Finding the pressure that gives Ca2TiMnO6 (P4/mmm) a chosen density

Using LDA in VASP, we look for the pressure that brings the density of Ca2TiMnO6 (P4/mmm) to 4.56 g/cm³, within 0.01 g/cm³. The runs can only be made at the following settings: 0, 4, 8 and 12 GPa.

At 0 GPa, the first run gives a value of 4.41 g/cm³.

We know that pressure raises the density. With the current value too low, this points to 8 GPa as the next setting, which gives 4.57 g/cm³. That is close enough to 4.56 g/cm³, and no further runs are needed.